### Screening of crystals that contain magnesium by shear modulus

Search over 12 crystals that contain magnesium. Target shear modulus: 52.1 GPa within 2.0 GPa. Each candidate is a separate MACE-MPA-0 calculation in MACE 0.3.16. Known formation energies from earlier calculations, listed by candidate:

```
candidate    structure  formation energy (eV/atom)
Mg2ZnHgS4        I-42m                      -0.941
MgCd3Se2S2        Cmm2                      -0.806
BaMgGa          P4/nmm                      -0.318
Mg3AsP            Cmme                      -0.481
Mg4TeSe2S           Pm                      -1.183
MgGeO3              Cm                      -2.095
MgZnO2          P4/mmm                      -2.143
MgCu2Si       P6_3/mmc                      -0.041
Mg2Zn5O7           R3m                      -1.906
MgZn3Se2S2        Cmm2                      -0.890
Mg2CdHgTe3S       Pmm2                      -0.659
MgCuP             Pnma                      -0.428
```

For crystals that contain magnesium, earlier results link formation energy and shear modulus. A higher formation energy mostly means a lower shear modulus. The next candidate is chosen on that basis.

1. Mg3AsP is calculated first. It gives 27.2 GPa.
2. That is too low. Next comes a crystal with a lower formation energy: Mg4TeSe2S, at -1.183 eV/atom. It gives 16.1 GPa.
3. Mg4TeSe2S went the wrong way. So the formation energy alone does not decide the result. The search continues. Since the result lies below the target, we turn to a crystal with a lower formation energy. This is MgZnO2, at -2.143 eV/atom, and it gives 87.2 GPa.
4. Linear estimate: formation energy about -1.669 eV/atom. Closest left: Mg2Zn5O7, at -1.906 eV/atom. Value: 43.9 GPa.
5. By a straight line through the last two points, the target lies at a formation energy of about -1.951 eV/atom. The next pick is MgGeO3 (-2.095 eV/atom), which gives 51.6 GPa.

The target was 52.1 GPa. This crystal meets it. No further candidates are needed.